Find the thickness of a hydrogen-capped film with (10-11) faces for which the ionisation energy of Si (P6_3/mmc) is 4.76 eV, to within 0.03 eV. The ionisation energy comes from PBEsol calculations in the unnamed code. The available settings are 4.4, 7.3, 10.3 and 13.2 Å. There are no runs at any other setting.

The first run is at 4.4 Å and gives 5.07 eV. Too high at an extreme setting means the search can only move one way. The next run uses 7.3 Å and returns 4.74 eV. That is within the tolerance, so the search stops here.